Biaxial strain in the (001) plane needed to reach a target mean nearest-neighbour distance for TiTa (Cmmm)

At which biaxial strain in the (001) plane does the mean nearest-neighbour distance of TiTa (Cmmm) reach 2.799 Å, within 0.002 Å? Calculations with PBEsol in CP2K 2026.2 answer this. Runs are possible only at 0, +1, +2 and +3 %.

With +2 % as the starting point, the value is 2.785 Å.

That is too low, and one run does not show which way to go, so a second run follows at +3 %. It gives 2.772 Å.

By a linear estimate, the target lies at about +0.9 %. Running at the nearest setting, +1 %, yields 2.799 Å.

The target of 2.799 Å is met within the tolerance, and the search is complete after three runs.